Here's the question. At what share of Re replaced by Os does the transverse speed of sound of Re (hcp) reach 3.25 km/s, within 0.03 km/s? We answer it with PET-OMAD-S calculations in UPET. The choices are 0, 12.5, 50, 87.5 and 100 %. Those are the only settings we can run.

Start with 12.5 %. It comes out at 2.55 km/s. The value is too low. To see which way it moves, we need a second run. At 50 % it's 2.93 km/s.

The straight line through the last two results reaches the target near 82 %. So next is 87.5 %, the closest we have. That gives 3.16 km/s. We're closer, but not there yet. Keep going, to 100 %. That gives 3.24 km/s. Close enough to 3.25 km/s. We can stop.